The ionisation energy of films with (11-20) faces and a search for a target value

Our candidates are 10 films with (11-20) faces. The goal is an ionisation energy of 5.819 eV, within 0.050 eV. Each calculation uses PBE in VASP and covers one crystal. We did not relax the structures with the same method. That step was done with PBEsol.

The table below lists the band gap for every candidate, taken from earlier calculations.

```
candidate        crystal structure             film  band gap (eV)
SiGe(11-20)                   P3m1  3.9 Å, H-capped          2.138
ZnCdO2(11-20)                 P3m1           10.1 Å          0.702
Ga3AlAs4(11-20)               P3m1           10.0 Å          1.264
ZnTe(11-20)                 P6_422            7.8 Å          0.612
Si3Ge2Sn(11-20)               P3m1  8.1 Å, H-capped          1.189
Si3Ge(11-20)                  P3m1  7.7 Å, H-capped          1.679
InTlS2(11-20)                 R-3m            7.7 Å          1.052
Zn2SeS(11-20)                  R3m            7.8 Å          2.244
CdSe(11-20)               wurtzite            4.3 Å          2.177
AgHF2(11-20)                  R-3m            7.4 Å          1.904
```

To choose, we use what earlier results show for films with (11-20) faces. Those with a larger band gap mostly have a higher ionisation energy as well.

We start with InTlS2(11-20). The result is 5.483 eV. Too low. The next candidate should have a larger band gap. We choose Si3Ge2Sn(11-20), whose band gap is 1.189 eV, and get 4.569 eV. This is further from the target than before, even though Si3Ge2Sn(11-20) was chosen by the rule of thumb. Clearly the band gap is not the only thing that matters. We keep going. We are below the target. So we look for a larger band gap. Zn2SeS(11-20), at 2.244 eV, gives 5.838 eV. It meets the target within the tolerance. We have found our crystal.